Selecting from crystals of two elements by minimum direct gap

One at a time, 8 crystals of two elements are calculated with LDA in SIESTA until one has a minimum direct gap of 0.583 eV, within 0.100 eV. The structures were relaxed beforehand with PBEsol.

Each candidate comes with a known mean atomic mass, listed below.

```
candidate    structure  mean atomic mass (u)
Nb2O5             Pmmn                  38.0
SiGe            P6_3mc                  50.4
Si5Ge3              Cm                  44.8
Ta3N5             Cmcm                  76.6
BP         zinc blende                  20.9
BP            wurtzite                  20.9
FeAs2             Pnnm                  68.6
KF           rock salt                  29.0
```

Among crystals of two elements, a higher mean atomic mass mostly goes with lower values of minimum direct gap, according to earlier results. The search uses this. First comes BP (wurtzite), which gives 2.764 eV. The value is too high, so Si5Ge3 (Cm) is tried next for its higher mean atomic mass of 44.8 u. It gives 0.820 eV. The last two results, joined by a straight line, suggest a mean atomic mass of about 47.7 u. Among the rest, SiGe (50.4 u) is nearest. It gives 0.235 eV. For a target of 0.583 eV, the search rule and the results so far narrow the mean atomic mass to between 44.8 u and 50.4 u. No untried candidate lies in this interval, so the search stops here. The closest result remains 0.820 eV, for Si5Ge3 (Cm).